### Search among crystals of space group Cm for a target band gap

To identify which of 12 crystals of space group Cm reaches a band gap of 1.615 eV, within 0.080 eV, the candidates are calculated in turn with PBEsol in VASP 6.6.1. All calculations were performed on structures relaxed with PBE.

The table below gives the mean atomic mass, which is known beforehand for each candidate.

```
candidate,mean atomic mass (u)
Mg2ZnCdS4,44
HfSiGeN4,48
Mn2PI,67
Co5NiRu,65
Mg2ZnCdTe4,92
Mg2ZnCdSe4,68
Al5GaInAs6P,57
NbW2Si5Ge,75
GaAl3N4,26
ZrTi5N4O6,30
Al2GaIn2As5,73
Ag2Sb2Te3S3,94
```

The choice is guided by earlier results for crystals of space group Cm, in which those with a higher mean atomic mass mostly have a smaller band gap.

1. A band gap of 1.530 eV is obtained for the first candidate, HfSiGeN4.
2. The value lies below the target. The next candidate, ZrTi5N4O6, has a lower mean atomic mass (30 u) and yields 1.584 eV.

The target value of 1.615 eV is reached with this crystal, after two runs in total.